This page records a search among 12 crystals that contain nitrogen for a minimum direct gap of 4.311 eV (tolerance 0.100 eV). Calculations were done one by one with PBEsol+D3 in SIESTA 5.4.2. Structure relaxation was done earlier with PBEsol, and I kept those structures here. This table gives the mean atomic mass of each candidate, known before the search.

<table>
<tr><th>candidate</th><th>structure</th><th>mean atomic mass (u)</th></tr>
<tr><td>Al2GaInN4</td><td>R3m</td><td>36.82</td></tr>
<tr><td>InAlN2</td><td>Pm</td><td>42.45</td></tr>
<tr><td>MgSiN2</td><td>Pna2_1</td><td>20.10</td></tr>
<tr><td>GaN</td><td>zinc blende</td><td>41.87</td></tr>
<tr><td>LiPN2</td><td>I-42d</td><td>16.48</td></tr>
<tr><td>AlB2N3</td><td>I-4m2</td><td>15.10</td></tr>
<tr><td>Al3Ga2InN6</td><td>P3m1</td><td>34.94</td></tr>
<tr><td>GaInN2</td><td>P3m1</td><td>53.14</td></tr>
<tr><td>GaAlN2</td><td>P3m1</td><td>31.18</td></tr>
<tr><td>MgZnSi2N4</td><td>P2_1</td><td>25.24</td></tr>
<tr><td>Si3N4</td><td>P6_3/m</td><td>20.04</td></tr>
<tr><td>GaAlN2</td><td>P-4m2</td><td>31.18</td></tr>
</table>

In earlier results for crystals that contain nitrogen, the minimum direct gap is mostly smaller when the mean atomic mass is higher. This trend guides the choice.

I began with GaN and got 1.831 eV.

Below the target, so I went to a lower mean atomic mass. Si3N4 (20.04 u) gives 4.245 eV.

That matches the target of 4.311 eV within the tolerance, so this crystal is the one, found after two runs.